The shear strain between [1-100] and [0001] is sought at which HfBe5 (P6/mmm) has a mean nearest-neighbour distance of 2.2191 Å (tolerance 0.0020 Å). Runs are done with PBE in GPAW. Only 0, +1.5, +3 and +4.5 % are available as settings for the runs.

The first run, at +4.5 %, gives 2.2096 Å. Setting +3 % was chosen next. The first run, at the end of the available range, had given a value below the target, which leaves only settings on one side. The run with +3 % gives 2.2199 Å.

This agrees with the target within tolerance, which ends the search. An interpolation between the runs places exactly 2.2191 Å at about +3.12 %.